The aim is to find, among 9 iron-doped crystals, one with a change in volume per atom of −3.2 %, within 0.1 %. We calculate the change in volume per atom for one candidate at a time with r2SCAN+rVV10 in VASP. From earlier calculations, the candidates have the following values of distance to the site's neighbours:

```json
[
  {"candidate": "PtS2", "crystal structure": "CdI2 type", "defect": "Fe-doped, cell of 27 atoms", "mean distance to neighbours (Å)": 2.3078},
  {"candidate": "IrTe6I3", "crystal structure": "R-3c", "defect": "Fe-doped, cell of 40 atoms", "mean distance to neighbours (Å)": 2.6740},
  {"candidate": "W2Mo2Se7S", "crystal structure": "P3m1", "defect": "Fe-doped, cell of 36 atoms", "mean distance to neighbours (Å)": 2.5139},
  {"candidate": "PtSe2", "crystal structure": "CdI2 type", "defect": "Fe-doped, cell of 27 atoms", "mean distance to neighbours (Å)": 2.4291},
  {"candidate": "ZrSe2", "crystal structure": "CdI2 type", "defect": "Fe-doped, cell of 27 atoms", "mean distance to neighbours (Å)": 2.5108},
  {"candidate": "WMoTe4", "crystal structure": "P-6m2", "defect": "Fe-doped, cell of 24 atoms", "mean distance to neighbours (Å)": 2.6734},
  {"candidate": "NbMoSe3S", "crystal structure": "P3m1", "defect": "Fe-doped, cell of 36 atoms", "mean distance to neighbours (Å)": 2.4666},
  {"candidate": "NiTeSe", "crystal structure": "P3m1", "defect": "Fe-doped, cell of 27 atoms", "mean distance to neighbours (Å)": 2.5354},
  {"candidate": "SiSe2", "crystal structure": "Ibam", "defect": "Fe-doped, cell of 36 atoms", "mean distance to neighbours (Å)": 2.3382}
]
```

For iron-doped crystals, earlier results point to a rule: a larger distance to the site's neighbours usually means a larger change in volume per atom. That guides the choice of candidates.

First up is Fe-doped WMoTe4. Its change in volume per atom comes out at 0.1 %.

Too high. We move to a smaller distance to the site's neighbours and try Fe-doped PtSe2 (2.4291 Å), which gives −3.2 %.

That fits, so the search stops with this crystal.